## Shear strain between [100] and [001] needed for a chosen mean nearest-neighbour distance in Pb6Te5Se (P2/m)

We look for the shear strain between [100] and [001] at which Pb6Te5Se (P2/m) has a mean nearest-neighbour distance of 3.17 Å. A deviation of up to 0.01 Å is accepted. Each run is a PBE calculation with CP2K 2026.2. Runs are only possible at 0, +1.5, +3 and +4.5 %.

Starting point: 0 %. This gives 3.22 Å. The opening run used one end of the settings. Its value is above what we want. Only the settings on one side can help now. With +1.5 %, the result is 3.21 Å.

We moved in the right direction but fell short. So we go on to +3 %. The result is 3.19 Å. A straight line through the last two points hits the target near +4.5 %. Running at +4.5 %, the closest setting, gives 3.17 Å. That is within the tolerance of the target. The search ends here.